The task was to determine at which thickness of a film with (110) faces InSb (zinc blende) has a mean nearest-neighbour distance of 2.8480 Å to within 0.0010 Å. I answered it with MACE-MPA-0 runs in MACE. My runs are restricted to a fixed set of settings, namely 4.7, 9.4, 14.1 and 18.8 Å.

Starting point: 14.1 Å, result 2.8447 Å. With the value too low and only one run done, I chose 9.4 Å as a probe. It gave 2.8403 Å. The direction was wrong, so the next run was at 18.8 Å. It gave 2.8481 Å. The result lies within the tolerance of the target, so no further runs are needed.